## Which share of Sb replaced by P gives AlGaSbAs (P3m1) the wanted band gap

Runs with PBEsol0 in VASP were used to locate the share of Sb replaced by P at which the band gap of AlGaSbAs (P3m1) equals 2.526 eV to within 0.030 eV. These runs start from structures that had already been relaxed with r2SCAN. Calculations can only be done at 0, 33.3, 66.7 and 100 %.

A first calculation at 0 % returns 1.618 eV. The first result, taken at the outermost setting, was under the target. The search can only move one way from there, so 66.7 % followed, giving 2.534 eV. With this result inside the tolerance, the search is complete after two runs. An interpolation between the runs puts the exact value of 2.526 eV at roughly 66.1 %.